Screening crystals that contain niobium for a target formation energy

Using the unnamed code with PBEsol, I went through 12 crystals that contain niobium one at a time to find one with a formation energy of -0.6374 eV/atom, within 0.0300 eV/atom.

For reference, the mean atomic mass of each candidate, known beforehand:

| candidate | structure | mean atomic mass (u) |
|---|---|---|
| NbSb2O6 | Pbca | 48.05 |
| NbMo | Cmmm | 94.43 |
| Nb5Se4 | I4/m | 86.71 |
| TaNb3C4 | Pm-3m | 63.46 |
| Nb5W2 | I4/mmm | 118.89 |
| HfTiNb2Si8 | Cm | 53.07 |
| NbAl6W2 | C222 | 69.16 |
| NbVMo | I4mm | 79.93 |
| TiNbCo8W2 | P3m1 | 81.66 |
| TiTaNb2C4 | I-4m2 | 57.83 |
| Nb2C | Fd-3m | 65.94 |
| Nb7W | Im-3m | 104.27 |

Earlier results for crystals that contain niobium show that those with a higher mean atomic mass mostly have a higher formation energy as well. That guides which candidate to try.

I started with Nb7W, which gives a formation energy of -0.0131 eV/atom. That's too high, so next is a crystal with a lower mean atomic mass: TiNbCo8W2, at 81.66 u. It gives -0.1376 eV/atom. The result is above the target, so the next candidate should have a lower mean atomic mass. TaNb3C4 has 63.46 u and comes out at -0.6413 eV/atom. That is the one. Finished after three runs.